**Selecting one of the crystals of space group P3m1 by its isotopically pure lattice thermal conductivity at 300 K**

The aim was to find, among 11 crystals of space group P3m1, a crystal whose isotopically pure lattice thermal conductivity at 300 K is 91.2 W/(m K) to within 7.0 W/(m K). Each candidate was calculated separately using PET-MAD-S 1.6 in UPET.

The candidates and their known mean atomic masses are as follows.

| candidate | mean atomic mass (u) |
|---|---|
| ScAlInN3 | 38 |
| Al3SbAsP | 51 |
| AlBPN | 21 |
| In3SbAsP | 95 |
| YScInN3 | 48 |
| ZnHgS2 | 83 |
| Ga3SbAsP | 73 |
| Al2GaP3 | 36 |
| ScAl3N4 | 23 |
| B3SbAsP | 43 |
| MgBeSe2 | 48 |

For crystals of space group P3m1, previous results indicate that the mean atomic mass and the isotopically pure lattice thermal conductivity at 300 K tend to move in opposite directions: where the mean atomic mass is higher, the isotopically pure lattice thermal conductivity at 300 K is mostly lower. This informs the order of candidates.

1. For the first candidate, ZnHgS2, the isotopically pure lattice thermal conductivity at 300 K comes out as 1.6 W/(m K).
2. That is too low, so the next candidate should have a lower mean atomic mass: Al3SbAsP, at 51 u. It gave 31.7 W/(m K).
3. Too low, so Al2GaP3 was next, as its mean atomic mass of 36 u is lower. The result was 51.2 W/(m K).
4. Since the result is below the target, I chose a crystal with a lower mean atomic mass, namely ScAl3N4 (23 u), which gave 89.4 W/(m K).

This crystal is therefore the one that was sought.